At which biaxial strain in the (111) plane does the density of ScGa3 (Cu3Au type) reach 6.075 g/cm³, within 0.008 g/cm³? We answer this with calculations using PBE in GPAW. Only a fixed set of settings is available. These are -2.25, -1.5, -0.75 and 0 %.

We begin with 0 %. This gives 6.016 g/cm³. The last result was too low. The next step follows from the fact that stretching a crystal usually lowers its density. We therefore try −0.75 %. The run gives 6.072 g/cm³. This result matches 6.075 g/cm³ within the tolerance. So the search is complete.